We determine the share of Al replaced by Ga at which Al2InN3 (Cmc2_1) attains a mean nearest-neighbour distance of 1.9812 Å to within 0.0020 Å, using PBEsol in the unnamed plane-wave code. Only the settings 0, 25, 50, 75 and 100 % are admissible for the calculations.

A first calculation at 50 % returns 1.9446 Å. The value is too low. To learn which way to move, a second run at 0 % is made, giving 1.9367 Å. That step was in the wrong direction. A run on the opposite side, at 100 %, yields 1.9824 Å. The result is close enough to the target of 1.9812 Å, so no further runs are needed. By interpolation, the setting for exactly 1.9812 Å is about 98.4 %.